Target: a volume per atom of 33.0 Å³ for HgZnTe2 (R3m), within 0.1 Å³. Parameter: biaxial strain in the (11-20) plane. Method: PBEsol in SIESTA. Permitted settings for the runs: -1, 0, +1 and +2 %.

At +1 %, the calculated value is 32.6 Å³. So far the value is too low. It is known that stretching a crystal usually gives it more volume. The next setting is therefore +2 %, which gives 33.0 Å³. The result is within the tolerance, so no further runs are needed. Total: two runs.